At which strain along [010] under uniaxial stress does the mean nearest-neighbour distance of RbC8 (Fddd) come to 1.6292 Å, within 0.0008 Å? This is determined with PBE in GPAW. No settings other than -1.2, 0, +1.2 and +2.4 % were considered in the runs.

Starting at 0 %, a value of 1.6268 Å is obtained. It is known that stretching a crystal usually moves its atoms apart. As the current value is too low, +1.2 % is run next and gives 1.6288 Å. This result lies within the tolerance, so no further runs are made.